The task is to find the biaxial strain in its plane at which ZrHfSe2S2 (single layer) has an ionisation energy of 5.76 eV, to within 0.01 eV. The ionisation energy is calculated with revPBE in GPAW. The crystal structures were relaxed beforehand with PBE. Runs are possible at -1, 0, +1 and +2 % and at no other setting.

The first run, at +2 %, gives 5.93 eV.

Next comes 0 %, which gives 5.76 eV. It is chosen because the first run, made at the extreme setting, gave a value that was too high, so only settings on the opposite side are left to try. Since this value lies within the tolerance, no further run is needed.